The question is which of 15 crystals that contain bismuth has a band gap of 0.30 eV, within 0.02 eV. The band gap is calculated for one candidate at a time with PBE+D3(BJ) in the unnamed code.

Earlier calculations provide the formation energy for every candidate. These values are given in the following table.

| candidate | structure | formation energy (eV/atom) |
|---|---|---|
| InBiSe3 | R3m | -0.448 |
| Bi4Se5S | Pm | -0.408 |
| Bi4I3Br | Cm | -0.528 |
| BiSbTe2Se | P2_1/m | -0.219 |
| Sc2Bi2Te3Se3 | Cm | -0.749 |
| Bi3SbS6 | R-3m | -0.450 |
| In2Bi2Te3Se3 | Cm | -0.237 |
| LaBiTe2O | P4/nmm | -1.564 |
| Zn2BiBr | R3m | -0.102 |
| ZnBi2 | I4/mmm | 0.138 |
| InBiTe2S | R3m | -0.311 |
| Bi3Te2S | P-3m1 | -0.232 |
| Y2Bi2AsCl | P3m1 | -0.733 |
| Bi2Sb4Te7Se2 | Cm | -0.187 |
| Bi4S3O3 | C2 | -0.778 |

Among crystals that contain bismuth, earlier results indicate that a higher formation energy mostly goes with a smaller band gap. The search uses this as a guide.

For Bi4S3O3, the first candidate, the result is 0.60 eV.

As the value is too high, a candidate with a higher formation energy is selected, namely InBiTe2S, with -0.311 eV/atom. Its result is 0.00 eV.

On a linear estimate from the last two results, the target corresponds to a formation energy of about -0.544 eV/atom. The nearest remaining candidate is Bi4I3Br, with -0.528 eV/atom. It gives 0.54 eV.

The straight line defined by the two most recent results reaches the target at a formation energy near -0.432 eV/atom. Accordingly, InBiSe3 is calculated next, its formation energy of -0.448 eV/atom being the closest among those left. The result is 0.65 eV.

With InBiSe3, the search moved away from the target rather than toward it, in contradiction to the rule of thumb. Evidently more than the formation energy is involved. The search is carried on from here. To bring the result down, a candidate with a higher formation energy is needed. The next calculation is for Bi4Se5S, with a formation energy of -0.408 eV/atom, and gives 0.31 eV.

This crystal is therefore the one sought, and the search ends here.